A target volume per atom among crystals of space group R3m

The aim is to find which of 10 crystals of space group R3m has a volume per atom of 24.412 Å³ to within 0.700 Å³. Candidates are taken one at a time and calculated with SevenNet-0 in SevenNet.

We start from the known mean atomic mass of each candidate, listed here.

```
candidate,mean atomic mass (u)
SrZrNi2Sb2,90.0
AlAuAsBr,94.7
AlAuAsCl,83.6
In7Ag4Sb,113.1
AlAuAsI,106.4
Al4SbAs2P,51.3
Al2Ga2InSb5,91.7
ZrVCN,42.0
Zn5Te4Se,91.6
AlCuO2,30.6
```

Earlier results for crystals of space group R3m show that those with a higher mean atomic mass mostly also have a larger volume per atom. We used this to guide the choice of candidates.

The first candidate is In7Ag4Sb, and its volume per atom comes out as 25.727 Å³. Since the value is too high, the next choice is AlAuAsI, with a lower mean atomic mass of 106.4 u. Its result is 28.113 Å³. Here the result for AlAuAsI went against the trend in mean atomic mass, moving away from the target. We take this into account and continue. To bring the value down, we take Zn5Te4Se, which has a lower mean atomic mass (91.6 u). This gives 28.354 Å³. With Zn5Te4Se the value went the wrong way, contrary to the rule of thumb. This shows that the mean atomic mass alone does not decide the result, and the search goes on. To bring the value down, we take AlAuAsCl, which has a lower mean atomic mass (83.6 u). This gives 24.787 Å³. The result for AlAuAsCl is 24.787 Å³, close enough to 24.412 Å³. That ends the search after four runs.